Searching among crystals that contain magnesium for a given bulk modulus

This section searches 11 crystals that contain magnesium for a crystal with a bulk modulus of 57.0 GPa, to within 4.0 GPa. Each candidate in turn is calculated in SevenNet 0.13.0 with SevenNet-0. As a starting point, the formation energy of each candidate is taken from earlier calculations and shown in the table.

```
candidate             formation energy (eV/atom)
MgIn2O4 (spinel)                         -1.9066
Mg4Ta2Se9 (P-3c1)                        -0.9089
SrMgO4 (P2_1/c)                          -1.7188
Mg3Zn2CdTe6 (Pm)                         -0.6916
Mg4ScAlO7 (P6_3/mmc)                     -2.9197
Li2MgPbP2O8 (P-3)                        -2.3458
Mg2TeSe (Pmn2_1)                         -1.0553
SrCaMg2O8 (P-1)                          -1.7502
Ba3Mg2HgB3O9F3 (R3)                      -2.7294
La6MgInC2 (P4/mmm)                       -0.2710
Mg4Zn3O7 (R-3m)                          -2.1343
```

In the search that follows, one guide is the trend seen earlier for crystals that contain magnesium: where the formation energy is higher, the bulk modulus is mostly lower.

We begin with MgIn2O4, which gives 127.3 GPa. This is too high, so a crystal with a higher formation energy comes next: La6MgInC2, with -0.2710 eV/atom. It gives 56.0 GPa. The crystal sought is therefore this one, found within the tolerance of the target after two runs.